At what strain along [111] under uniaxial stress does CsSnI3 (cubic perovskite) have a volume per atom of 46.80 Å³, within 0.02 Å³? PBEsol runs in VASP are used to find out. The available settings are -1.2, 0, +1.2 and +2.4 %, and nothing in between can be run.

The first run, at +1.2 %, gives 46.85 Å³. Because stretching a crystal usually gives it more volume, a value that is too high calls for a move toward 0 %. There the result is 46.73 Å³. With 0 % and +1.2 % adjacent and the target of 46.80 Å³ between their results, the search can go no further. Each misses the tolerance. The closer one is +1.2 %, giving 46.85 Å³. A line through both results meets the target at about +0.7 %.